Here's a search for the biaxial strain in the (0001) plane at which MoN (NiAs type) has an in-plane stress of −3.1 GPa (tolerance 0.7 GPa). All runs are PBEsol, done in VASP. Runs are limited to -1, -0.5, +0.5 and +1 %, and no other settings are available.

Starting at +1 %, the result is 6.7 GPa. The value so far is too high. Since more stretching needs more tensile stress, the next setting to try is +0.5 %, which gave 3.4 GPa. From the last two runs, a linear estimate gives about −0.48 %. The next run is at −0.5 %, the closest setting available, and it gives −3.5 GPa. This one is inside the tolerance, which ends the search.